We look for a shear modulus of 234 GPa, within 6 GPa, among 11 crystals with the rock-salt structure that contain carbon. Each candidate gets its own r2SCAN calculation in VASP 6.6.1.

The table lists the mean nearest-neighbour distance of each candidate from earlier calculations.

```
candidate,mean nearest-neighbour distance (Å)
VC,2.0743
SiC,2.0151
TaC,2.2340
ThC,2.6817
InC,2.3982
HfC,2.3166
TiC,2.1665
MoC,2.1808
GeC,2.1734
WC,2.1857
ZrC,2.3565
```

The choice is guided by earlier results. For crystals with the rock-salt structure that contain carbon, a larger mean nearest-neighbour distance mostly means a lower shear modulus.

The first candidate is TiC. Its shear modulus comes out at 192 GPa. Below target. We move to a smaller mean nearest-neighbour distance and calculate SiC, at 2.0151 Å. This gives 246 GPa. The last two results, joined by a straight line, suggest a mean nearest-neighbour distance of about 2.0487 Å. Next is VC, whose mean nearest-neighbour distance of 2.0743 Å comes nearest. It gives 230 GPa. The result matches the target within the tolerance. The search ends with this crystal after three runs.